We look for a minimum direct gap of 0.86 eV, to within 0.09 eV, among 12 crystals of space group P-3m1 that contain tellurium, calculating the candidates one by one with rev-vdW-DF2 in VASP.

From earlier calculations, the mean nearest-neighbour distance of each candidate is already known, and the table below lists these values.

```
candidate,mean nearest-neighbour distance (Å)
Sb2Te3,3.05
Sc4GeTe7,2.89
Sc4PbTe7,2.93
Mg2In2Te2S3,2.58
Sc2GeSb2Te7,2.95
Mg2Al2Te2S3,2.44
Mg2In2Te2Se3,2.68
MoTeSe,2.61
Lu2Ge2Te5,2.96
Ge2P2Te5,2.87
BTe,1.99
Sc4CdTe7,2.90
```

Earlier results for crystals of space group P-3m1 that contain tellurium show that those with a larger mean nearest-neighbour distance mostly have a smaller minimum direct gap, and we use this to guide the choice.

Starting with Mg2In2Te2Se3, we get 1.13 eV. The result is above the target, so we pick a crystal with a larger mean nearest-neighbour distance. Sc4GeTe7, at 2.89 Å, gives 0.99 eV. Too high, so we move to a larger mean nearest-neighbour distance and try Sc2GeSb2Te7 (2.95 Å). Its result is 0.49 eV. Since this falls short, the next candidate should have a smaller mean nearest-neighbour distance. We take Sc4CdTe7, with 2.90 Å, and get 1.03 eV. That is too high, so next comes a crystal with a larger mean nearest-neighbour distance: Sc4PbTe7, whose mean nearest-neighbour distance is 2.93 Å. It gives 0.85 eV. Its value matches the target of 0.86 eV within the tolerance, so this is the crystal the search was meant to find.